Suppose we want the film height of Sb2S3 (single layer) to be 5.614 Å, within 0.030 Å. At which share of Sb replaced by Bi does this happen? We find out through calculations with PBE, run in the unnamed plane-wave code. Only 0, 25, 50, 75 and 100 % are available as settings for the runs, and any answer must be chosen from among them.

To get started, we calculate at 0 % and obtain 4.977 Å. Since the first run sat at the edge of the available settings and its value was too low, all remaining candidates lie on one side. Of these, 25 % comes next, and it gives 5.170 Å. If we draw a straight line through the two most recent results, it meets the target near 83 %. We therefore run at 75 %, the closest available setting, and get 5.393 Å. Since the direction was right but the distance too small, the next run is at 100 %, which yields 5.631 Å. This is close enough to 5.614 Å to count as a match, so no further runs are needed. In total we made four runs.